For ZrMoO5 (I4mm), the question is what pressure gives a volume per atom of 16.660 Å³, within 0.600 Å³. Runs at different settings were calculated in VASP with PBEsol. It should be kept in mind that runs are possible only at 0, 4, 8 and 12 GPa.

The first run, at 0 GPa, gives 19.319 Å³. At this stage the value is too high. Since pressure lowers the volume per atom, the search moved to 4 GPa, and the calculation there gave 18.722 Å³. The change went the right way without reaching the target. Going further, to 8 GPa, gives 18.076 Å³. The direction was right, but the step was not large enough, so 12 GPa is tried next and gives 14.979 Å³. The target of 16.660 Å³ lies between the results for 8 GPa and 12 GPa, which are neighbouring settings, but neither result is within the tolerance. The closest is 8 GPa, with 18.076 Å³. A straight line between the two results reaches the target at about 9.8 GPa.